At which biaxial strain in the (0001) plane does the minimum direct gap of Se (P3_121) reach 0.51 eV, within 0.01 eV? Calculations with PBE+D3(BJ) in Quantum ESPRESSO 7.5 answer this. The data set covers -2.4, -1.6, -0.8 and 0 % and no other settings.

The first run, at −2.4 %, gives 0.25 eV. The first result, from an end setting, was too low. Settings on one side are all that is left. We try −0.8 % next. The result is 0.43 eV. Drawing a straight line through the last two results puts the target near −0.09 %. The closest setting we can use is 0 %. The result is 0.51 eV. This matches the target of 0.51 eV within the tolerance. The search stops after three runs.